So for PtH4 (I4_1md), we're looking for the biaxial strain in the (001) plane where the in-plane stress comes out at -1.744 GPa, within 0.200 GPa. The runs are PBEsol, done in VASP 6.6.1. Runs are possible at -2, -1, +1 and +2 %. That's the full list.

Start with +2 %. It comes out at 1.712 GPa. Right now we are too high. Here is the physics: more stretching needs more tensile stress. That points to +1 %. The result is 0.868 GPa.

Put a straight line through those two points. The target sits at roughly -2.1 %. We run -2 %, the nearest setting, and get -1.770 GPa. Close enough to -1.744 GPa. We can stop.

Let's put all the runs in one table, first to last.

| strain (%) | in-plane stress (GPa) |
|---|---|
| 2 | 1.712 |
| 1 | 0.868 |
| -2 | -1.770 |